Minimum direct gap of AgBiO2 (Pmc2_1) as a function of biaxial strain in the (001) plane

Calculations with PBE+D3 in CP2K were used to determine the biaxial strain in the (001) plane at which the minimum direct gap of AgBiO2 (Pmc2_1) reaches 0.78 eV, within 0.02 eV. No settings other than -2, -1, 0, +1 and +2 % were considered in the calculations.

A first run is made at 0 %. It gives 0.72 eV. This is too low, and the direction cannot be told from one run, so a second run is made at +2 %, giving 0.56 eV. A linear estimate through the last two results gives about −0.8 %. The closest available setting, −1 %, is used next and yields 0.79 eV. This value lies within the tolerance, so the search was concluded after three runs.